For Fe3Co2Pd5 (C2/m), we look for the biaxial strain in the (100) plane at which the density equals 9.891 g/cm³ to within 0.020 g/cm³. Each run uses PBE in VASP 6.6.1. We can run the calculation at -0.8, 0, +0.8 and +1.6 %, but not at any other setting.

Starting from −0.8 %, the calculation returns 10.044 g/cm³.

The value so far is too high. Since stretching a crystal usually lowers its density, the next run moves to +0.8 %. It gives 9.853 g/cm³.

The results at −0.8 % and +0.8 % bracket the target. A run at 0 %, between the two, yields 9.950 g/cm³.

The search ends without a match. Settings 0 % and +0.8 % are neighbours, and their results enclose 9.891 g/cm³, yet both fall outside the tolerance. Closest is +0.8 % at 9.853 g/cm³. Linear interpolation puts the target near +0.49 %.